The goal is a lattice parameter a of 3.953 Å for LaFeSi (P4/nmm), within 0.006 Å, by adjusting the pressure. The runs below were done with r2SCAN in the unnamed code. Runs can be set up at 0, 5, 10 and 15 GPa, but not at any setting other than these.

Starting at 0 GPa, the calculation gives 4.081 Å.

The value so far is too high. Since pressure usually shortens the lattice parameters, the next setting to try is 5 GPa, which gives 4.039 Å.

From a straight line through the two most recent results, the target should be at about 15.2 GPa. The run at 15 GPa, as close as possible to that, gives 3.953 Å.

That is within tolerance of the target, so the search stops here.